This record follows a search through 10 crystals that contain zinc for an effective electron mass of 0.330 mₑ, within 0.010 mₑ. Each candidate is calculated in turn with LDA, using Quantum ESPRESSO. All crystal structures were first relaxed with PBEsol, and the calculations were then done on those structures.

We already have the band gap of every candidate from earlier calculations. These values are:

| candidate | structure | band gap (eV) |
|---|---|---|
| Zn3Be2Se4S | I-4m2 | 1.8 |
| SrZnF4 | P4/mmm | 3.8 |
| ZnCd3S4 | P-43m | 1.0 |
| Zn6BeHgS8 | P3m1 | 1.1 |
| Zn3Te2Se | I-4m2 | 0.9 |
| ZnCdSe2 | P3m1 | 0.5 |
| ZnSe | wurtzite | 1.1 |
| Zn2BeCd3S6 | P3m1 | 1.3 |
| Zn4SeS3 | Pm | 1.6 |
| ZnS | P6_3mc | 2.0 |

In earlier results for crystals that contain zinc, the effective electron mass was mostly larger when the band gap was larger. The next candidate is chosen with this in mind.

Starting with Zn2BeCd3S6, we obtain 0.159 mₑ. The value lies below the target. The next candidate, ZnS, has a larger band gap of 2.0 eV and yields 0.162 mₑ. Too low. Moving to a larger band gap, the search takes SrZnF4, at 3.8 eV, which returns 0.470 mₑ. The search ends here without a match. Judging by the results so far and the rule that guided the search, the crystal we are looking for should have a band gap between 2.0 eV and 3.8 eV, but none of the candidates not yet computed falls in that range. The closest result came from SrZnF4, at 0.470 mₑ.